We want to find the strain along [001] under uniaxial stress at which Si (I-43m) has a mean nearest-neighbour distance of 2.367 Å, to within 0.001 Å. The calculations use Stillinger-Weber in LAMMPS. Only the settings 0, +1.2, +2.4 and +3.6 % can actually be computed here.

The first run, at 0 %, gives 2.360 Å. We are too low at the moment. Recall that stretching a crystal usually moves its atoms apart. Following that, we try +2.4 % next, which gives 2.367 Å. This lands close enough to 2.367 Å, and we stop.